The question is which of 13 films that contain oxygen has a work function of 5.835 eV, within 0.100 eV. The work function is calculated for one candidate at a time with PBE in Quantum ESPRESSO 7.5. Earlier calculations already give the mean nearest-neighbour distance for every candidate, as listed here:

| candidate | crystal structure | film | mean nearest-neighbour distance (Å) |
|---|---|---|---|
| TiRuO4(010) | Cmmm | 6.7 Å | 1.892 |
| MnO2(001) | rutile | 5.8 Å | 1.785 |
| Sr2CuO3(100) | Immm | 3.6 Å | 2.083 |
| PtIrO4(010) | Cmmm | 9.7 Å | 1.984 |
| Hf2CO(10-10) | R-3m | 5.6 Å | 2.116 |
| Co3NiPd2O6(100) | C2/m | 21.4 Å | 1.896 |
| MoO2(001) | P4_2/mnm | 6.4 Å | 1.872 |
| Zr3VO8(001) | Immm | 3.4 Å | 1.973 |
| La2CuO4(100) | I4/mmm | 4.0 Å | 2.118 |
| Sr2CoReO6(100) | I4/m | 5.6 Å | 1.922 |
| YO(001) | rock salt | 14.5 Å | 2.353 |
| NaTiO2(11-20) | R-3m | 4.5 Å | 2.055 |
| InCuO2(10-10) | R-3m | 6.8 Å | 1.890 |

Earlier results for films that contain oxygen show that those with a larger mean nearest-neighbour distance mostly have a smaller work function, which helps guide the choice of the next candidate.

The search begins with Hf2CO(10-10), for which the work function is 4.034 eV. As the result lies below the target, the search continues with Sr2CoReO6(100), where the mean nearest-neighbour distance is smaller at 1.922 Å, and obtains 3.690 eV. This is a step away from the target for Sr2CoReO6(100), which the rule of thumb did not predict, so the mean nearest-neighbour distance is not the whole story. The search continues with the remaining candidates. Being too low, this calls for a candidate with a mean nearest-neighbour distance that is smaller. MnO2(001), at 1.785 Å, gives 5.777 eV. That matches the target of 5.835 eV, and the search ends after three runs.